This report tracks a search for the share of Ti replaced by W that brings the formation energy of Ti3Se5S (single layer) to -0.842 eV/atom within 0.020 eV/atom, using PBE in CP2K. Runs are possible only at 0, 33.3, 66.7 and 100 %.

The first result, at 0 %, is -1.022 eV/atom. Result of the first run: too low, at the end of the range of settings. The search therefore continues on the one remaining side, with 66.7 %, which gives -0.714 eV/atom. A straight line through the last two results meets the target at about 39 %, so we run at the nearest available setting, 33.3 %, and get -0.844 eV/atom. This is within tolerance of the target, so the search ends.

Runs to date, in order of execution:

| share replaced (%) | formation energy (eV/atom) |
|---|---|
| 0 | -1.022 |
| 66.7 | -0.714 |
| 33.3 | -0.844 |